Finding the thickness of a film with (11-20) faces that gives AlBN2 (P3m1) the wanted band gap

I want to find the thickness of a film with (11-20) faces at which AlBN2 (P3m1) has a band gap of 2.99 eV, to within 0.04 eV. The runs use r2SCAN in VASP 6.6.1. The setup allows runs at 4.3, 5.7, 7.1 and 8.6 Å, with no settings in between or beyond these.

The first run, at 4.3 Å, gives 2.43 eV. Only one direction is open now. The first run used the setting at the edge of the range and fell short, so the next run uses 5.7 Å. Its result is 2.86 eV. The value changed the right way but not enough, so I go on to 7.1 Å, which gives 2.96 eV. The target of 2.99 eV is now met within the tolerance, so the search ends after three runs.